Which of 14 crystals of space group Fm-3m reaches a formation energy of -1.63 eV/atom, within 0.08 eV/atom? To answer this, the formation energy is calculated with r2SCAN in VASP, one candidate after another. Previous calculations supply the volume per atom of all candidates considered here, which are listed in the following table.

```
candidate   volume per atom (Å³)
Ca2TiSnO6                  12.25
Li2NbVO6                   11.06
La2CrNiO6                  11.48
Sr2TiGeO6                  11.49
Sr2TiCrO6                  11.57
Ba2NbSnO6                  14.95
Ba3WSe6                    32.97
La2TiVO6                   12.13
Cs2PbClF6                  22.66
Cs3BiBr6                   48.06
Rb2AgBiCl6                 30.89
BaSrZr2O6                  14.60
CsGaCl3                    28.98
HfTiSn2O6                  12.90
```

Previous results for crystals of space group Fm-3m suggest a common trend: where the volume per atom is larger, the formation energy is mostly higher as well, and the search draws on this. The search begins with Sr2TiGeO6, whose formation energy comes out as -3.02 eV/atom. Because the value is below the target, Ba3WSe6 is tried next, since its volume per atom of 32.97 Å³ is larger. It returns -1.29 eV/atom. A straight line through the last two results puts the target at a volume per atom of about 28.75 Å³. Among the remaining candidates, CsGaCl3 comes nearest, with 28.98 Å³, and it gives -1.64 eV/atom. The search therefore ends with this crystal, which matches the target of -1.63 eV/atom after three runs.